Finding the biaxial strain in the (0001) plane that gives Cd2SeS (R3m) a chosen volume per atom

Task: find the biaxial strain in the (0001) plane that gives Cd2SeS (R3m) a volume per atom of 26.65 Å³, within 0.04 Å³. The answer comes from PET-OMAD-S calculations done in UPET. The search is limited to the settings 0, +1, +2 and +3 %, since runs are possible there and nowhere else.

The first setting is 0 %, and it gives 26.39 Å³. The current result is too low, and stretching a crystal usually gives it more volume. The search therefore continues with +2 %, which gives 26.96 Å³. By a linear estimate from the last two runs, the target lies at about +0.9 %. The next run uses the nearest setting, +1 %, and gives 26.67 Å³. This is within the tolerance. The search is complete.